For TiAg (P4/nmm), we are looking for the strain along [100] under uniaxial stress that gives a volume per atom of 17.028 Å³ within 0.010 Å³. Each run is a TPSS calculation in VASP. For now, the set of settings we can run is limited to -1.5, -0.75, 0, +0.75 and +1.5 %.

Starting from -0.75 %, we get 16.914 Å³. Our current value is too low, and stretching a crystal usually gives it more volume. That tells us which side to search, so the next setting was 0 %, giving 16.973 Å³. Following a straight line through the last two runs, the target should be near +0.70 %. At +0.75 %, the nearest setting available, we get 17.032 Å³. That result falls inside the tolerance, which completes the search.

Here are all the runs so far, in the order they were made.

```
strain (%)  volume per atom (Å³)
-0.75                     16.914
0                         16.973
0.75                      17.032
```